# Which of the crystals of three elements has the wanted density

Among 10 crystals of three elements, one with a density of 3.0 g/cm³, within 0.2 g/cm³, is sought. Calculations with r2SCAN in GPAW 26.7.0 are run one candidate at a time. The table below gives the mean atomic mass of each candidate, which is already known.

```
candidate     structure  mean atomic mass (u)
LiMg2Ge           F-43m                  32.0
SrZn2Ge2         I4/mmm                  72.7
LiBiSe2            R-3m                  93.5
GaInTe2          I4/mcm                 109.9
ScRhSe     half-Heusler                  75.6
YPdBi      half-Heusler                 134.8
RbCdSb           P4/nmm                 106.5
HfNiGe     half-Heusler                 103.3
Al4SbP3            Amm2                  40.3
ZnCd2Se3          I-4m2                  87.9
```

Earlier results for crystals of three elements show a trend. Those with a higher mean atomic mass mostly have a higher density. We use this to guide the choice.

We start with ZnCd2Se3, which gives 5.5 g/cm³. Too high. A crystal with a lower mean atomic mass is next. Al4SbP3 has 40.3 u and gives 3.0 g/cm³. The result is close enough to the target of 3.0 g/cm³. This crystal is the answer, found after two runs.